# A search of films with (110) faces by ionisation energy

Among 11 films with (110) faces, one with an ionisation energy of 5.21 eV is wanted. Results within 0.10 eV count as a match. The ionisation energy comes from MS2 calculations in VASP 6.6.1, done for one candidate after another. The atomic positions and cells were relaxed with r2SCAN beforehand.

Earlier calculations provide the band gap of all candidates. These values are listed below.

```
candidate     crystal structure    film  band gap (eV)
YAsO4(110)             I4_1/amd  10.0 Å           4.01
NbBiO4(110)              Cmc2_1   3.8 Å           3.22
CaSe(110)             rock salt  10.4 Å           2.10
InSb(110)           zinc blende  11.5 Å           0.67
HfSnS4(110)                Imma  10.4 Å           1.43
HgTe(110)           zinc blende   6.9 Å           0.81
Pb2SeS(110)              P4/mmm   6.0 Å           1.68
InAgSe2(110)              I-42d  13.1 Å           1.05
SnS2(110)                 I-42d   9.7 Å           2.01
Ta2O5(110)                 C2/c   9.1 Å           3.21
CdSe(110)           zinc blende   6.6 Å           1.75
```

The choice of candidate follows earlier results. For films with (110) faces, the band gap and the ionisation energy mostly rise together.

1. For the first run, I chose InSb(110). Its calculated ionisation energy is 4.65 eV.
2. The last result is below the target. So I looked for a larger band gap. InAgSe2(110) has a band gap of 1.05 eV and gives 5.71 eV.
3. A straight line through the last two results puts the target at a band gap of about 0.87 eV. Of the remaining candidates, HgTe(110) comes nearest, with 0.81 eV. It gives 4.98 eV.

After three runs, no matching crystal was found. The search rule and the earlier results set the expected band gap between 0.81 eV and 1.05 eV. However, no untried candidate has a band gap in this interval. The nearest result belongs to HgTe(110), with a value of 4.98 eV.